Setting the volume per atom of GaAs (zinc blende) by pressure

Calculations with PBEsol in GPAW determine at which pressure the volume per atom of GaAs (zinc blende) reaches 22.709 Å³, to within 0.030 Å³. Calculations are available only at 0, 0.5, 1, 1.5 and 2 GPa.

The first run, at 0 GPa, gives 23.027 Å³.

It is known that pressure lowers the volume per atom. The value so far is too high, so the search continues with 1 GPa, which yields 22.715 Å³.

That result meets the target of 22.709 Å³ within the tolerance. The search stops after two runs.